Our question is which of 11 crystals that contain iridium has a mean nearest-neighbour distance equal to 2.515 Å, within a tolerance of 0.010 Å. We answer it by calculating one candidate at a time, with LDA in GPAW 26.7.0.

To guide the search we use the mean atomic mass, which is known for each candidate and shown in the following table.

| candidate | mean atomic mass (u) |
|---|---|
| IrMo (WC type) | 144 |
| TaMnAlIr (F-43m) | 114 |
| Al3NiIrRu (P4mm) | 72 |
| CoIrSiGe (Pmn2_1) | 88 |
| IrSe2 (CdI2 type) | 117 |
| AlCu9PtIr (Imm2) | 82 |
| IrMo7 (Pm-3) | 108 |
| TaAgIrMo (Pmm2) | 144 |
| Ga2CuIr (Heusler) | 99 |
| Ga3Au2Ir2Si3 (Pm) | 107 |
| Ga3Au2Ir2Sn3 (Pm) | 134 |

Earlier results for crystals that contain iridium show that those with a higher mean atomic mass mostly have a larger mean nearest-neighbour distance. We use this trend to guide our choice.

Our starting candidate is TaAgIrMo, whose mean nearest-neighbour distance is found to be 2.747 Å. The result exceeds the target. Following the rule of thumb, we move to a lower mean atomic mass and calculate Ga2CuIr, whose mean atomic mass is 99 u. The result is 2.585 Å. The last two results define a straight line, which reaches the target at a mean atomic mass of approximately 80 u. The remaining candidate nearest to this is AlCu9PtIr, with 82 u, and it gives 2.514 Å. With this result we have found the crystal we were looking for, and no further candidates need to be examined.